Adjusting the uniaxial strain along z to bring ZnS (wurtzite) to a target pressure

ZnS (wurtzite): which uniaxial strain along z gives a pressure of 2.1 GPa, to within 0.1 GPa? Calculations with PBEsol in the unnamed code should answer this. Only -3, -2.4, -1.8 and -0.6 % can be run, and nothing else is available.

Run 1, at -0.6 %, gives 0.5 GPa.

-1.8 % next, because the value is too low and stretching a crystal lowers the pressure in it. Result: 1.5 GPa.

Drawing a straight line through the last two points puts the target near -2.52 %. The closest setting on offer is -2.4 %. Result: 2.1 GPa.

That meets the target of 2.1 GPa within tolerance. No further runs needed.